## The volume per atom of MoN (NiAs type) as a function of biaxial strain in the (0001) plane

Using PET-OMAD-S in UPET, I searched for the biaxial strain in the (0001) plane that brings the volume per atom of MoN (NiAs type) to 10.02 Å³, within 0.03 Å³. Runs can be done at -2, -1, 0, +1 and +2 % and at no other setting.

My first run was at 0 %. It gave 9.78 Å³. The value so far is too low. Since stretching a crystal usually gives it more volume, I moved to +2 %, which gave 10.04 Å³. Since this lies within the tolerance, no further runs were needed. The search took two runs in total.